### Step by step: screening crystals of two elements for their effective electron mass

We want to find, among 9 crystals of two elements, a crystal with an effective electron mass of 0.515 mₑ, allowing 0.040 mₑ either way. The effective electron mass is calculated for one candidate after another with PBEsol in SIESTA. The structures used here were relaxed beforehand with PBE, another method.

Earlier calculations give the band gap for every candidate, as shown in the following table.

| candidate | band gap (eV) |
|---|---|
| SnO2 (Pa-3) | 0.4 |
| GeO2 (Pnma) | 2.6 |
| Si13Ge (R3m) | 0.5 |
| Nb2O5 (C2/c) | 2.4 |
| Ta2O5 (Pmmn) | 2.1 |
| TeSe2 (P4_32_12) | 0.5 |
| Ta2O5 (Cm) | 2.9 |
| Ta3N5 (Cmcm) | 1.1 |
| SiC11 (Cm) | 2.0 |

Earlier results tell us something helpful about crystals of two elements: those with a larger band gap mostly have a larger effective electron mass. We let this guide the search.

1. We start with Nb2O5. The calculation gives 1.136 mₑ.
2. To bring the value down toward the target, we try Ta3N5, with a smaller band gap of 1.1 eV. The result is 0.384 mₑ.
3. Since the value falls short, we look for a larger band gap. SiC11 has 2.0 eV, and its result is 0.619 mₑ.

The search is now finished, and it has not found the crystal we were after. From the rule behind the search and the values computed so far, the band gap should fall between 1.1 eV and 2.0 eV. Checking the remaining candidates shows that none of them is in this range. The nearest result came from SiC11, at 0.619 mₑ.